Calculations at the r2SCAN+rVV10 level in the unnamed code are used here to find at which share of Zn replaced by Cd the volume per atom of ZnO (wurtzite) equals 14.70 Å³, within 0.20 Å³. Runs are possible only at the following settings: 0, 33.3, 66.7 and 83.3 %.

Starting at 33.3 %, the calculation gives 12.97 Å³. Next comes 0 %, because the value is too low and one run alone does not tell which way to go. This gives 11.70 Å³. Following a linear estimate from the last two results, the target lies near 79 %, so the next run is at 83.3 %. It gives 15.24 Å³. Using a straight line through the two latest results gives about 71 %, and the run at 66.7 %, the nearest setting, gives 14.40 Å³. Neither 66.7 % nor 83.3 % is close enough, although these neighbouring settings give results on either side of 14.70 Å³. Of the two, 66.7 % is closer, at 14.40 Å³. A linear estimate between them reaches the target at roughly 73 %.

Listed here, in the order they were made, are all the runs covered in this report.

| share replaced (%) | volume per atom (Å³) |
|---|---|
| 33.3 | 12.97 |
| 0 | 11.70 |
| 83.3 | 15.24 |
| 66.7 | 14.40 |